Target: a Debye temperature of 275.11 K, within 10.00 K, among 11 crystals of space group I-4. Method: PET-OMAD-S in UPET, one candidate per run. The following values of mean nearest-neighbour distance come from earlier calculations on the candidates.

```
candidate   mean nearest-neighbour distance (Å)
AlGaCdTe4                                 2.660
ZnGa2Se4                                  2.427
Ag2AsPN4                                  1.847
Li2AlInSe4                                2.455
ZnHgSiSe4                                 2.377
GeSnSe4                                   2.404
AlGa4P5                                   2.356
GaAuSnS4                                  2.338
MgIn2GeN4                                 1.975
GaCu2BS4                                  2.064
Ga2CdS4                                   2.319
```

The choice of candidates is guided by a trend seen in earlier results for crystals of space group I-4: where the mean nearest-neighbour distance is larger, the Debye temperature is mostly lower. The first run is for GeSnSe4 and gives 146.43 K. The result lies below the target, which points to a smaller mean nearest-neighbour distance. The next candidate is GaCu2BS4, with 2.064 Å, and it gives 427.07 K. The straight line through the two latest results reaches the target at a mean nearest-neighbour distance near 2.248 Å, so Ga2CdS4, at 2.319 Å the nearest remaining choice, is calculated next. It gives 277.25 K. The result for Ga2CdS4, 277.25 K, meets the target, and the search ends there after three runs.